What we want is the thickness of a film with (100) faces at which CuSe2 (Pnnm) has a mean nearest-neighbour distance of 2.3611 Å, give or take 0.0008 Å. To find it, we run LDA calculations in CP2K. The runs available to us cover 5, 7.5, 9.9 and 12.4 Å, and nothing in between.

First we try 9.9 Å, which gives 2.3770 Å. Too high, then. With a single point there's no telling which direction helps, so we try 12.4 Å and get 2.3804 Å. Wrong direction. The next run is on the other side, at 7.5 Å, which gives 2.3608 Å. Close enough to 2.3611 Å, and the search ends after three runs.